## Looking for the right elastic constant C44 among crystals of space group R-3m

There are 8 crystals of space group R-3m to choose from, and the target is an elastic constant C44 of 62.1 GPa, within 2.0 GPa. Each candidate gets its own SevenNet-l3i5 calculation in SevenNet 0.13.0.

Previous calculations supply the mean nearest-neighbour distance for all of the candidates, collected here.

\begin{tabular}{lr}
\hline
candidate & mean nearest-neighbour distance (Å) \\
\hline
La2HC & 2.67 \\
LiScF4 & 2.12 \\
Mg2AlGa3O8 & 1.97 \\
CdPbSe2 & 2.95 \\
Nb5Al2C3 & 2.34 \\
Nb2CoNiSi2 & 2.39 \\
Au2C3I & 2.09 \\
Al4InN5 & 2.08 \\
\hline
\end{tabular}

Among crystals of space group R-3m, a larger mean nearest-neighbour distance has mostly gone together with a lower elastic constant C44 in earlier results, and that pattern guides the search. First up is Nb5Al2C3, with a result of 80.9 GPa. Since the value is above the target, La2HC follows, its mean nearest-neighbour distance of 2.67 Å being larger. It returns 21.9 GPa. Going by a straight line through the last two results, the target should sit at a mean nearest-neighbour distance of about 2.45 Å. Next comes Nb2CoNiSi2 (2.39 Å), giving 62.4 GPa. This crystal fits, and the search ends here.